We look for a formation energy of -0.15 eV/atom, within 0.02 eV/atom, among 10 crystals that contain indium. Each candidate is calculated separately. The method is PBE, the unnamed program. The volume per atom of every candidate is known from earlier calculations. Here they are.

```
candidate            volume per atom (Å³)
ScAlIn4N6 (Cm)                      14.78
ScAl2InN4 (Pm)                      12.73
YAlInN3 (P3m1)                      12.09
GaIn2B3P3N3 (P31m)                  13.39
GaIn4As2P3 (I-4m2)                  26.50
In2Tl2CdAs4Se (R3m)                 30.70
AlGaIn2Se3S3 (P1)                   22.32
ScInN2 (Imma)                       12.28
In3AsP2 (P3m1)                      27.48
ScAl2In3N6 (P31m)                   13.86
```

We choose the next candidate with a rule from earlier results. For crystals that contain indium, the formation energy is mostly higher when the volume per atom is larger.

1. We begin with ScInN2 and obtain -0.73 eV/atom.
2. The value is below the target. Next comes In3AsP2, whose volume per atom is larger at 27.48 Å³. The result is -0.24 eV/atom.
3. Linear estimate puts the volume per atom at about 30.27 Å³, so In2Tl2CdAs4Se (30.70 Å³) is next. It gives -0.15 eV/atom.

The result is close enough to -0.15 eV/atom, and the search stops here.